We seek the biaxial strain in the (0001) plane that brings the static permittivity of LaSeF (P6_3/mmc) to 20.02. The tolerance is 0.20. Calculations use PBEsol in VASP 6.6.1. Calculations are available only at -1, 0, +1 and +2 %.

Run one uses 0 % and gives 18.75. The value lies below the target. A second run, at −1 %, gives 18.18 and shows the direction.

A straight line through the last two points meets the target near +2.2 %. We take +2 %, the nearest setting, which gives 20.72. Drawing a straight line through the last two results points to about +1.2 %. At the nearest setting, +1 %, the result is 19.58. Results for +1 % and +2 % enclose the target of 20.02. These settings are neighbours, and both miss the tolerance. The best result is 19.58, for +1 %. Interpolating linearly gives an estimate of about +1.4 %.